## Matching a target minimum direct gap across crystals that contain sodium

We search 9 crystals that contain sodium for a minimum direct gap of 3.361 eV within 0.080 eV, calculating each candidate separately with PBEsol in VASP 6.6.1.

Below, we list the mean atomic mass that is already known for each candidate.

```
candidate           structure  mean atomic mass (u)
Na2InH4BrO4            P4/nmm                  25.7
NaGaTeS                   R3m                  63.1
NaLiNb2O6                 R32                  31.2
CsNa2P                Heusler                  52.5
NaNbO3       cubic perovskite                  32.8
Na2SrV4O12             P4/nbm                  27.9
Na2CdSnTe4              I-42m                  98.4
Na2HgS2                I4/mmm                  62.1
Na2TeO4                  Cmcm                  33.9
```

Among crystals that contain sodium, a higher mean atomic mass mostly goes with a smaller minimum direct gap, according to earlier results. The search uses this to pick candidates.

For Na2HgS2, the first candidate, the calculation yields 1.826 eV.

Too low, so we choose Na2InH4BrO4, whose mean atomic mass is lower at 25.7 u. Its result is 3.330 eV.

This crystal reaches the target of 3.361 eV within the tolerance, and the search stops.